The aim is to find, among 14 crystals that contain potassium, one with a minimum direct gap of 1.3 eV to within 0.2 eV. Each candidate was calculated in turn with SCAN in VASP. The crystal structures had been relaxed beforehand with r2SCAN.

The table lists the known mean atomic mass of every candidate.

| candidate | structure | mean atomic mass (u) |
|---|---|---|
| K3Ag3As2 | R-3m | 74 |
| KScTeS | Pmm2 | 61 |
| KHf2AlO6 | P4/mmm | 52 |
| KLaSn2O6 | I-42m | 51 |
| K2TeOF4 | Cmcm | 37 |
| K2SnCl6 | P2_1/c | 46 |
| KLaTi2O6 | P4/mmm | 37 |
| KBe2BBr2O3 | R32 | 31 |
| KHf2BiO6 | Amm2 | 70 |
| KAlTeS | Pmm2 | 56 |
| KYS2 | R-3m | 48 |
| K4CdAsP | R3m | 54 |
| K2SnCl6 | P4/mnc | 46 |
| K2PtCl6 | Fm-3m | 54 |

Earlier results for crystals that contain potassium suggest that the minimum direct gap is mostly smaller where the mean atomic mass is higher, and the search uses this as a guide. The first candidate is KBe2BBr2O3, with a minimum direct gap of 5.4 eV. That is too high, so next is a crystal with a higher mean atomic mass: KScTeS, at 61 u. It gives 1.9 eV. A linear estimate from the last two points suggests a mean atomic mass near 66 u. The closest remaining candidate is KHf2BiO6, at 70 u, giving 4.3 eV. With KHf2BiO6 the result drifted away from the target, against expectation from the mean atomic mass. So the mean atomic mass is not all that counts, and we went on. With the result above the target, we turn to a higher mean atomic mass. The candidate K3Ag3As2 has a mean atomic mass of 74 u and gives 1.3 eV. That identifies the crystal sought, and no further candidates are needed.